At which pressure does the density of BaZnSe2 (P3m1) reach 4.676 g/cm³, within 0.020 g/cm³? Calculations with PET-MAD-S 1.6 in UPET should answer this. The available settings are 0, 0.5, 1, 1.5 and 2 GPa, and no others.

A first run at 0.5 GPa comes out at 4.511 g/cm³. So far the result is too low. We know that pressure raises the density. That points to 1.5 GPa, which gives 4.685 g/cm³. This meets the target, and we stop. If exactly 4.676 g/cm³ is wanted, interpolation between runs points to about 1.448 GPa.